Results of the net spin moment per atom search over crystals that contain bismuth

Here is the search for a net spin moment per atom of 1.852 μB, within 0.070 μB, among 8 crystals that contain bismuth. Each candidate was calculated in turn with WC in SIESTA. The table below collects the volume per atom of the candidates from earlier calculations.

```
candidate         volume per atom (Å³)
KFe2BiAs (I4mm)                 21.278
TiFeRuBiO6 (R3)                 11.489
InNi4Bi (F-43m)                 14.338
CaMn2Bi2 (P-3m1)                27.338
TiFe2BiO6 (R3)                  11.593
BiFeO3 (R3c)                    12.122
Co3Bi2S2 (C2/m)                 17.482
MnBi (NiAs type)                22.468
```

The guide here was a trend from earlier results for crystals that contain bismuth, in which a larger volume per atom mostly comes with a larger net spin moment per atom.

First up was BiFeO3, with a result of 0.000 μB. Too low, so I picked CaMn2Bi2, whose volume per atom of 27.338 Å³ is larger. Its result was 1.832 μB. This one fits, and the search ended after two runs.